Among 8 crystals that contain caesium, one with an elastic constant C13 of 8 GPa is sought. The tolerance is 1 GPa. Calculations use PBE in CP2K 2026.2 and cover one candidate per run.

Known values of the formation energy from earlier calculations are listed for all candidates.

\begin{tabular}{lr}
\hline
candidate & formation energy (eV/atom) \\
\hline
CsNaCl2 (R-3m) & -1.89 \\
CsLiTeO4 (I-4) & -1.25 \\
CsRbICl (R3m) & -1.81 \\
CsInPb2F6 (R3) & -2.29 \\
Cs2SnPbCl6 (P4/mmm) & -1.55 \\
CsNaPb2F6 (R3) & -2.48 \\
CsTlBrCl (P4mm) & -1.50 \\
Cs6I4O (R-3c) & -1.52 \\
\hline
\end{tabular}

Earlier results cover crystals that contain caesium. Within this group, the elastic constant C13 is mostly lower when the formation energy is higher. This trend guides the next choice.

Run 1: Cs6I4O. Result: 4 GPa. Too low. The next pick is CsRbICl, whose formation energy is lower, at -1.81 eV/atom. It gives 8 GPa. This is the crystal looked for. The search concludes.